Finding a crystal with a given longitudinal speed of sound among crystals that contain nitrogen

We now ask which of 9 crystals that contain nitrogen has a longitudinal speed of sound of 7.308 km/s, within 0.100 km/s, calculating the longitudinal speed of sound for one candidate at a time with PET-MAD-S 1.6+D3(BJ) in UPET 0.3.1.

For each candidate the mean atomic mass is already known, as the following table shows.

| candidate | structure | mean atomic mass (u) |
|---|---|---|
| Ga3In3Sb2N4 | Cm | 71.10 |
| Sc3AlIn2N6 | Cm | 39.63 |
| CaMoN2 | P6_3/mmc | 41.01 |
| ScAl2InN4 | R-3m | 33.72 |
| Sc5In3N8 | Cmm2 | 42.58 |
| Lu2ScInN4 | I-4m2 | 70.72 |
| AlGaInN3 | P3m1 | 42.26 |
| YSc4AlN6 | Pm | 31.65 |
| ScInN2 | R-3m | 46.95 |

Our choice is guided by earlier results for crystals that contain nitrogen, in which a higher mean atomic mass mostly went along with a lower longitudinal speed of sound.

Beginning with Lu2ScInN4, we find a longitudinal speed of sound of 6.238 km/s. As the last result is too low, we pick Sc5In3N8, whose mean atomic mass of 42.58 u is lower, and find 7.853 km/s. As the last result is too high, we pick ScInN2, whose mean atomic mass of 46.95 u is higher, and find 7.371 km/s. The result lies close enough to the target of 7.308 km/s, and this crystal is therefore the one sought.